### A screen of crystals that contain scandium by band gap

Which of 11 crystals that contain scandium has a band gap of 4.34 eV, within 0.10 eV? The band gap was calculated for one candidate at a time with AM05 in Quantum ESPRESSO. All calculations start from structures relaxed with PBEsol.

For every candidate, the mean atomic mass is known beforehand and given below.

| candidate | structure | mean atomic mass (u) |
|---|---|---|
| YScGaN3 | Cm | 40.9 |
| ScInO3 | P6_3/mmc | 41.6 |
| Sc2O3 | R-3c | 27.6 |
| Sc3In5N8 | Cmm2 | 51.3 |
| La3ScO6 | P3m1 | 55.8 |
| Sc2GaInO6 | R3 | 37.0 |
| Sc3AlO6 | R3 | 25.8 |
| ScAl2GaN4 | P-42m | 28.1 |
| Ba2ScTaO6 | Pmm2 | 59.7 |
| ScInO3 | C2/m | 41.6 |
| ScZn5 | P6/mmm | 62.0 |

Within crystals that contain scandium, the mean atomic mass and the band gap have mostly moved in opposite directions in earlier results, those with a higher mean atomic mass having a smaller band gap. The next candidate is chosen accordingly.

1. The search begins with ScInO3 (C2/m), which gives 2.90 eV.
2. The next candidate is Sc2O3, selected for its lower mean atomic mass of 27.6 u, since the previous value was too low. Its result is 4.22 eV.
3. The last two results define a straight line. It reaches the target at a mean atomic mass of about 26.3 u. Among those left, Sc3AlO6 is closest, at 25.8 u, and gives 4.40 eV.

This is the crystal that was looked for, and the search concludes after three runs.